The question is which of 8 crystals that contain scandium has an effective electron mass of 2.11 mₑ, within 0.03 mₑ. The effective electron mass is calculated for one candidate at a time, with mBJ in VASP. Before these calculations, the structures were relaxed with another method. That method was r2SCAN. Earlier calculations give the band gap of each candidate. The table lists them.

| candidate | band gap (eV) |
|---|---|
| ScAlO3 (Imma) | 4.680 |
| Sc2AlGa2N5 (C2/m) | 2.194 |
| LaScZnO4 (I4mm) | 1.276 |
| Sc2InBN4 (P3m1) | 1.701 |
| MgSc2Se4 (spinel) | 1.871 |
| YScAlN3 (Amm2) | 1.300 |
| Sc3Al2InN6 (Cm) | 2.051 |
| Sc4MnZnSe8 (F-43m) | 1.085 |

Within crystals that contain scandium, crystals with a larger band gap mostly show a larger effective electron mass. This comes from earlier results. It guides which candidate we try. First, LaScZnO4 is calculated. Its effective electron mass is 1.14 mₑ. Since the result is too low, the next candidate has a larger band gap. It is Sc2AlGa2N5, whose band gap is 2.194 eV. The calculation gives 0.61 mₑ. With Sc2AlGa2N5, the value moved the wrong way. The rule of thumb does not hold here. The band gap alone does not decide the result. We continue. Since the result is too low, the next candidate has a larger band gap. It is ScAlO3, whose band gap is 4.680 eV. The calculation gives 2.10 mₑ. The result lies within the tolerance. So this is the crystal sought.